The question addressed here is which of 14 crystals that contain lanthanum reaches a density of 13.26 g/cm³, allowing a deviation of 0.30 g/cm³. Candidates were calculated singly with PBE in CP2K.

The mean atomic mass is available for all candidates and is tabulated here.

```json
[
  {"candidate": "LaRhSi3 (I4mm)", "mean atomic mass (u)": 65.22},
  {"candidate": "LaRuSi (P4/nmm)", "mean atomic mass (u)": 89.36},
  {"candidate": "LaIr3Ge2 (P6/mmm)", "mean atomic mass (u)": 143.47},
  {"candidate": "La2TaAsO8 (Cm)", "mean atomic mass (u)": 55.14},
  {"candidate": "LaPt2Sn (P4/mmm)", "mean atomic mass (u)": 161.94},
  {"candidate": "LaSiGe (P2/c)", "mean atomic mass (u)": 79.88},
  {"candidate": "La2YAl3O9 (Cmmm)", "mean atomic mass (u)": 39.44},
  {"candidate": "LaSc2S4I (P4/mmm)", "mean atomic mass (u)": 60.50},
  {"candidate": "La2Y2Si3 (P-6m2)", "mean atomic mass (u)": 77.13},
  {"candidate": "LaScAl2O6 (I-42m)", "mean atomic mass (u)": 33.38},
  {"candidate": "LaRu2Ge2 (I4/mmm)", "mean atomic mass (u)": 97.26},
  {"candidate": "LaMgHg2 (Heusler)", "mean atomic mass (u)": 141.10},
  {"candidate": "CaLa2TiO6 (P2_1/c)", "mean atomic mass (u)": 46.18},
  {"candidate": "LaMg (CsCl type)", "mean atomic mass (u)": 81.61}
]
```

Among crystals that contain lanthanum, a higher mean atomic mass has in earlier results mostly gone together with a higher density, and the search makes use of this.

A first calculation on La2TaAsO8 yields 6.92 g/cm³.

To raise the result, a candidate with a higher mean atomic mass is needed. LaIr3Ge2, at 143.47 u, gives 13.11 g/cm³.

The result falls within the tolerance, so this crystal is the one that was looked for, and the search ends after two runs.